**Searching films with (11-20) faces for a chosen electron affinity**

Among 10 films with (11-20) faces, one with an electron affinity of 4.33 eV, within 0.05 eV, is wanted. The calculations are done with r2SCAN in the unnamed plane-wave code, candidate by candidate. For the structure relaxation, PBE was used, which is not the method behind the values shown here.

Earlier calculations give the band gap for every candidate, as shown in the following table.

| candidate | crystal structure | film | band gap (eV) |
|---|---|---|---|
| Ga2SbAs(11-20) | R3m | 10.6 Å | 0.7 |
| CdSnTe3(11-20) | R3m | 4.4 Å | 1.3 |
| Cd4SeS3(11-20) | P3m1 | 10.6 Å | 2.0 |
| In5As4N(11-20) | R3m | 6.3 Å | 0.7 |
| RbLuSO(11-20) | R3m | 5.5 Å | 2.4 |
| MgZn3O4(11-20) | R-3m | 6.1 Å | 0.9 |
| Pb4TeSeS2(11-20) | R3m | 4.4 Å | 1.9 |
| Ga2AsN(11-20) | R3m | 5.4 Å | 0.6 |
| CaTiTeO2(11-20) | P3m1 | 3.7 Å | 1.9 |
| Ga5AsP4(11-20) | R3m | 7.9 Å | 1.5 |

The choice of candidate is guided by earlier results for films with (11-20) faces, in which a larger band gap mostly came with a smaller electron affinity. A first calculation for Cd4SeS3(11-20) gives 4.24 eV. That is too low. Moving to a smaller band gap, we take Pb4TeSeS2(11-20), whose band gap is 1.9 eV. Its result is 3.16 eV. The result for Pb4TeSeS2(11-20) went the wrong way, despite the rule of thumb. The band gap alone does not settle the question, so we keep searching. Since the result is below the target, we look for a smaller band gap. MgZn3O4(11-20), at 0.9 eV, gives 4.33 eV. The search ends here, as this crystal matches what we were looking for.